Which of 11 crystals of two elements has a basal-plane thermal expansion coefficient at 300 K of 10.06 ×10⁻⁶/K, within 0.40 ×10⁻⁶/K? This was determined by calculating the basal-plane thermal expansion coefficient at 300 K of one candidate at a time in VASP with r2SCAN. The following table lists the previously calculated shear modulus of each candidate.

| candidate | shear modulus (GPa) |
|---|---|
| AlN (R3m) | 134 |
| SiO2 (I-42d) | 33 |
| MoP (WC type) | 147 |
| Al2O3 (R-3c) | 168 |
| VSe (WC type) | 99 |
| TiN (P6_3/mmc) | 106 |
| TaPt (P4/mmm) | 125 |
| TiSe (WC type) | 87 |
| HgSe (P3_221) | 11 |
| TaRh (P4/mmm) | 87 |
| MoP (NiAs type) | 158 |

For crystals of two elements, earlier results show that a higher shear modulus mostly goes with a smaller basal-plane thermal expansion coefficient at 300 K. This was used to guide the choice.

HgSe was calculated first and gives 24.27 ×10⁻⁶/K. The value is too high. A candidate with a higher shear modulus, TaPt at 125 GPa, was calculated next and yields 8.34 ×10⁻⁶/K. From a straight line through the two most recent results, a shear modulus of about 113 GPa is expected to meet the target. TiN, with 106 GPa, is nearest among those left and yields 5.00 ×10⁻⁶/K. The result for TiN moved away from the target, against the rule of thumb, so shear modulus is evidently not all that matters. The search is continued. To bring the result up, TiSe was tried, having a lower shear modulus of 87 GPa. It gives 10.04 ×10⁻⁶/K. The search therefore stops here, since this is the crystal that was sought.